We seek, among 12 crystals that contain indium, a crystal with a minimum direct gap of 0.71 eV. A deviation of 0.08 eV is accepted. Each candidate is calculated separately with rSCAN, using VASP. We begin with known results. Earlier calculations provide the mean nearest-neighbour distance of each candidate, as listed below.

<table>
<tr><th>candidate</th><th>mean nearest-neighbour distance (Å)</th></tr>
<tr><td>YSc2InN4 (Pmm2)</td><td>2.2747</td></tr>
<tr><td>Rb2NaInF6 (Fm-3m)</td><td>2.2882</td></tr>
<tr><td>In4As3P (Amm2)</td><td>2.6023</td></tr>
<tr><td>AlGaIn2N4 (Pm)</td><td>1.9624</td></tr>
<tr><td>Ga3InAs4 (Cm)</td><td>2.4775</td></tr>
<tr><td>AlIn2N3 (P3m1)</td><td>2.0151</td></tr>
<tr><td>ScInCu2O4 (P-3m1)</td><td>1.9083</td></tr>
<tr><td>GaInBi2O6 (P-6m2)</td><td>2.0910</td></tr>
<tr><td>In2AsP (P-4m2)</td><td>2.5864</td></tr>
<tr><td>In2AsP (R3m)</td><td>2.5791</td></tr>
<tr><td>Sc2InN3 (P-3m1)</td><td>2.2623</td></tr>
<tr><td>AlInCu2O4 (P-3m1)</td><td>1.8992</td></tr>
</table>

Earlier results for crystals that contain indium show a pattern. Those with a larger mean nearest-neighbour distance mostly have a smaller minimum direct gap. This guides the choice of candidates.

We begin with ScInCu2O4. The result is 1.57 eV.

This is too high. The next candidate should have a larger mean nearest-neighbour distance. We take AlIn2N3, with a mean nearest-neighbour distance of 2.0151 Å. It gives 0.74 eV.

With this result the target is met. The search ends here.